The question addressed here is the biaxial strain in the (001) plane needed for the density of TaW2Mo2 (C2/m) to reach 15.35 g/cm³ within 0.02 g/cm³. It is answered by EAM calculations run in LAMMPS. Calculations are available only at -0.8, 0, +0.8 and +1.6 %.

The search starts at 0 %, where the result is 15.21 g/cm³.

So far the value is too low. It is known that stretching a crystal usually lowers its density. The next run accordingly used −0.8 % and obtained 15.35 g/cm³.

With this result inside the tolerance, the search is complete.